Aim: to find the pressure at which the lattice parameter a of SnPbSe2 (R-3m) reaches 4.2224 Å, within 0.0100 Å. Method: PET-OMat-S calculations in UPET. No setting other than 0, 2, 4 and 8 GPa can be used in the runs.

At 0 GPa the first result is 4.3384 Å. At this stage the result is too high, and pressure usually shortens the lattice parameters. Setting 2 GPa is therefore run next. It gives 4.2783 Å.

Estimate (straight line through the last two runs): about 3.9 GPa. Next run at 4 GPa, nearest available. Result: 4.2248 Å. The value is within the tolerance, which ends the search after three runs.